We searched for the strain along [110] under uniaxial stress that brings the mean nearest-neighbour distance of Pt2Si (I4/mmm) to 2.4677 Å within 0.0005 Å, using rMS-RPBEl in VASP. No setting other than -2, -1, 0, +1 and +2 % can be run.

A first calculation at 0 % yields 2.4647 Å. The value so far is too low. Since stretching a crystal usually moves its atoms apart, the next setting is +2 %, which gives 2.4694 Å.

From a straight line through the last two runs, the estimate is +1.3 %. The run at +1 %, nearest to it, gives 2.4674 Å. That is within tolerance, so no further run is needed. The search took three runs.

Every run, listed in the order it was made:

| strain (%) | mean nearest-neighbour distance (Å) |
|---|---|
| 0 | 2.4647 |
| 2 | 2.4694 |
| 1 | 2.4674 |